Target for Si3Ge3N8 (R3): a minimum direct gap of 2.82 eV, within 0.03 eV. I change the biaxial strain in the (0001) plane and calculate each setting with AM05 in VASP. The crystal structures had been relaxed with PBEsol before these calculations. The settings open to me are -1.5, -0.75, 0, +0.75 and +1.5 %, and nothing else.

Run 1 at 0 %: 3.18 eV. That is too high, and one run does not tell me which way to go, so I made a second run at −0.75 %. It gives 3.29 eV.

Wrong direction. Next is +0.75 %, on the other side, which gives 3.02 eV. A straight line through the last two runs reaches the target at about +1.86 %. The nearest setting available is +1.5 %, which gives 2.83 eV. That matches 2.82 eV within tolerance. Done.

For the record, these are all the runs in the order they were made.

```json
[
  {"strain (%)": 0, "minimum direct gap (eV)": 3.18},
  {"strain (%)": -0.75, "minimum direct gap (eV)": 3.29},
  {"strain (%)": 0.75, "minimum direct gap (eV)": 3.02},
  {"strain (%)": 1.5, "minimum direct gap (eV)": 2.83}
]
```